## A crystal with the wanted formation energy among crystals that contain magnesium

The question is which of 11 crystals that contain magnesium has a formation energy of −0.765 eV/atom, within 0.100 eV/atom. I calculate the formation energy with PBEsol in VASP, one candidate at a time.

Here is the known mean atomic mass of every candidate.

| candidate | structure | mean atomic mass (u) |
|---|---|---|
| MgZrAl2O6 | Pmma | 27 |
| MgTiNi2Bi2 | R3m | 101 |
| BaCaMg4Sb4 | P2/m | 76 |
| Mg4TiSnO8 | P2/m | 28 |
| Mg8Hg4TeSe4S7 | P3m1 | 69 |
| Ca6MgTl | R-3m | 59 |
| MgAg2GeS4 | Ama2 | 55 |
| LaMg3 | Fm-3m | 53 |
| Mg2AgAu | Heusler | 88 |
| MgZr2PbO6 | P4/mmm | 51 |
| CaMg2BiP | P3m1 | 66 |

The choice follows a trend from earlier results for crystals that contain magnesium: a higher mean atomic mass mostly comes with a higher formation energy.

1. My first calculation is for MgZrAl2O6 and gives −3.102 eV/atom.
2. Too low, so I move to a higher mean atomic mass. BaCaMg4Sb4 has 76 u and comes out at −0.739 eV/atom.

It falls within the tolerance, so this crystal is the one, found after two runs.